Target density for LaLuAl2O6 (Pmma) through adjustment of the biaxial strain in the (010) plane

We want to find the biaxial strain in the (010) plane at which LaLuAl2O6 (Pmma) has a density of 7.610 g/cm³, give or take 0.020 g/cm³. The runs use SevenNet-0 in SevenNet 0.13.0. The choice is limited to -3.6, -2.4, -1.2 and 0 %. Runs at other settings are not possible.

A first run at −2.4 % yields 7.481 g/cm³. The result so far is too low, and stretching a crystal usually lowers its density. On that basis the search continues with −3.6 %, which returns 7.605 g/cm³. This is within the tolerance, so the search ends here.